### Candidates for a target mean nearest-neighbour distance among crystals that contain carbon

This section searches 8 crystals that contain carbon for one with a mean nearest-neighbour distance of 1.90 Å to within 0.01 Å, calculating the mean nearest-neighbour distance of each candidate in turn with PBE in VASP. The following table gives the mean atomic mass, known beforehand, for every candidate.

```
candidate  structure  mean atomic mass (u)
TaNbC2          P3m1                    74
Mo2SiC         P-6m2                    58
Ti4CN3          Cmmm                    31
Si4GeSnC4        R3m                    35
HfTiC2          Pmmn                    63
TiSi5C6         P31m                    22
TaGaGeC         P3m1                    84
TiNb2C      P6_3/mmc                    61
```

For crystals that contain carbon, earlier results indicate that the mean nearest-neighbour distance is mostly larger when the mean atomic mass is higher. This is used to select candidates.

Starting with Ti4CN3 gives 2.13 Å.

The value is above the target. The next candidate, TiSi5C6, has a lower mean atomic mass (22 u) and gives 1.90 Å.

This crystal satisfies the tolerance for the target value 1.90 Å, which ends the search after two runs.